### Finding the biaxial strain in the (0001) plane that gives AlGa2InSe4 (P3m1) a target band gap

Using GPAW 26.7.0 at the LDA level, we searched for the biaxial strain in the (0001) plane giving AlGa2InSe4 (P3m1) a band gap of 0.28 eV, within 0.03 eV. Before the calculations, the structures were relaxed using PBE+D3(BJ). We can carry out calculations at -2, -1, 0, +1 and +2 %, and at no other settings.

The first run, at -2 %, gives 0.91 eV. Starting from an extreme setting gave a value above the target. That leaves only the settings on one side, and 0 % comes next, at 0.67 eV.

That step went the right way but not far enough, so we moved on to +1 %, which gives 0.46 eV. A straight line through the last two runs reaches the target at about +1.9 %. The nearest available setting is +2 %, which gives 0.26 eV. That is close enough: 0.26 eV at +2 %, against a target of 0.28 eV.